At which biaxial strain in the (0001) plane does the density of Ti3Ta3Si2C4 (P3m1) come to 8.787 g/cm³, within 0.020 g/cm³? Runs with PET-OMat-S in UPET were made to find out. Only the settings -1.6, -0.8, 0, +0.8 and +1.6 % were available for the runs.

The run at 0 % came first and gave 8.709 g/cm³. The next setting, -1.6 %, was chosen on the side indicated by the fact that stretching a crystal usually lowers its density, as the value so far was too low. It gave 8.889 g/cm³. From the last two runs, a linear estimate pointed to about -0.69 %. At -0.8 %, the nearest setting available, the result was 8.798 g/cm³. The value lay within the tolerance, which ended the search.